### Selecting from crystals of space group P-4m2 by maximum instantaneous d-shell moment

Which of 10 crystals of space group P-4m2 has a maximum instantaneous d-shell moment of 2.23 μB, within 0.09 μB? We calculate the maximum instantaneous d-shell moment one candidate at a time with PBEsol+DMFT in w2dynamics. All structures were relaxed with PBEsol before these calculations. DMFT describes the paramagnet at 600 K. For each candidate, the table gives the maximum lasting d-shell moment known from earlier calculations.

| candidate | max. lasting moment of a d shell (μB) |
|---|---|
| Ti2MnAl2FeNi2 | 0.5 |
| Ti2MnAl2FePd2 | 0.7 |
| ZnCuS2 | 0.0 |
| Mn4Co2SiPb | 3.1 |
| Mn4Co2SiSn | 3.1 |
| Ti2MnAl2FePt2 | 1.0 |
| Mn4Co2SiGe | 2.8 |
| Mn4GaCo2Si | 2.7 |
| Mn3Pt | 2.9 |
| In2Ni2SnSb | 0.0 |

We let earlier results guide the choice: for crystals of space group P-4m2, the maximum instantaneous d-shell moment is mostly larger where the maximum lasting d-shell moment is larger. We start with Ti2MnAl2FeNi2, which gives 1.79 μB. Since the value is too low, we choose Ti2MnAl2FePt2, with a larger maximum lasting d-shell moment of 1.0 μB, and obtain 1.86 μB. The result falls short of the target. Next comes Mn4GaCo2Si, whose maximum lasting d-shell moment is larger at 2.7 μB, and it yields 3.07 μB. We now compare the remaining candidates with the range that the search rule and the results define: a maximum lasting d-shell moment between 1.0 μB and 2.7 μB. None of them lies inside it, and the search closes here. The nearest value so far is 1.86 μB, for Ti2MnAl2FePt2.